### Tuning the mean nearest-neighbour distance of GaIn2Se3 (single layer) by share of Se replaced by S

The question is at what share of Se replaced by S the mean nearest-neighbour distance of GaIn2Se3 (single layer) reaches 2.495 Å, to within 0.006 Å. It is answered by calculations with PET-MAD-S 1.6 in UPET. The set-up allows 0, 33.3, 50, 83.3 and 100 % only, so any answer has to come from one of these.

First run at 100 %: 2.445 Å. Value too low on the first run, at the limit of the range. With only one side left to try, 50 % is the obvious next step. It returns 2.494 Å. This meets the target of 2.495 Å to within the tolerance, and the search ends.